This search determined the biaxial strain in its plane at which the minimum direct gap of NbReS4 (single layer) equalled 1.416 eV within 0.009 eV, using PBEsol in PySCF. The crystal structures had been relaxed beforehand with PBE. At no setting other than 0, +0.8, +1.6 and +2.4 % was a run possible.

A first calculation at 0 % yielded 1.539 eV. The value from the first run was too high, and that run had already used a setting at the limit of the range. This left settings on one side only. The run with +0.8 % gave 1.477 eV. From the last two runs, a linear estimate placed the target at roughly +1.59 %. The nearest setting available was +1.6 %, which gave 1.413 eV. This was within the tolerance, and the search ended.